Target: a shear modulus of 99.5 GPa for ScGaInN3 (P3m1), within 1.0 GPa. The setting varied is biaxial strain in the (0001) plane, and the shear modulus is calculated with PBEsol using Quantum ESPRESSO 7.5. Runs are available only at 0, +0.75, +1.5 and +2.25 %.

Starting at +2.25 % yields 84.0 GPa. The first run used the setting at one end of the range, and its value came out too low. Only settings on one side remain, so +1.5 % is next. It gives 92.0 GPa.

On a linear estimate the target lies at about +0.80 %. Running at the nearest available setting, +0.75 %, yields 99.5 GPa. That is within tolerance of the target, so the search stops here.